Runs with PBEsol in Quantum ESPRESSO 7.5 were used to locate the biaxial strain in its plane at which the mean nearest-neighbour distance of CrCl3 (single layer) equals 2.3420 Å to within 0.0009 Å. The set of possible settings is fixed: 0, +1, +2 and +3 %.

I started at 0 %, which gives 2.3237 Å. So far the value is too low. The next setting follows from the fact that stretching a crystal usually moves its atoms apart, which points to +1 %. Its result is 2.3297 Å. A linear estimate from the last two points puts the target near +3.1 %. The closest setting that can be run is +3 %, and it gives 2.3426 Å. That meets the target within the tolerance, and the search ends there.